# Tuning the mean nearest-neighbour distance of LuVO4 (I4_1/amd) by pressure

The aim is to find the pressure that brings the mean nearest-neighbour distance of LuVO4 (I4_1/amd) to 1.790 Å, to within 0.001 Å. Each run is a calculation with PBEsol in VASP. Calculations are available only at 0, 3, 6 and 9 GPa.

At 0 GPa, the first calculation gives 1.798 Å.

So far the value is too high. It is known that pressure usually brings the atoms closer together, and this points to 3 GPa as the next setting. The calculation there gives 1.790 Å.

That is close enough to the target of 1.790 Å, and the search stops here.